I wanted to know at which biaxial strain in the (100) plane the density of In4Au (C2/m) reaches 9.023 g/cm³, within 0.010 g/cm³. I answered this with calculations using PBEsol in GPAW 26.7.0. The answer has to come from runs at -1, 0, +1 and +2 %, as I cannot run at any other setting.

A first calculation at 0 % gives 9.152 g/cm³. The current value is too high. From physics, stretching a crystal usually lowers its density. The next setting is therefore +1 %, and there the value is 9.068 g/cm³. A straight line through the two latest runs points to about +1.5 %. The nearest available setting is +2 %, where I obtained 9.026 g/cm³. That result lies close enough to the target of 9.023 g/cm³, and the search stops after three runs.